Here the question is at what pressure the volume per atom of MgGeO3 (R32) comes to 9.54 Å³ within 0.02 Å³, and it is answered by SevenNet-0+D3(BJ) calculations run in SevenNet. Runs are restricted to 0, 2, 4 and 8 GPa.

A value of 9.75 Å³ is obtained in the first run, at 0 GPa. The value obtained so far is too high. Since pressure lowers the volume per atom, the next run uses 2 GPa, which gives 9.65 Å³. From a straight line through the two most recent results, the target should be met at roughly 4.2 GPa. At 4 GPa, the nearest available setting, the result is 9.54 Å³. With this value inside the tolerance, the search is complete.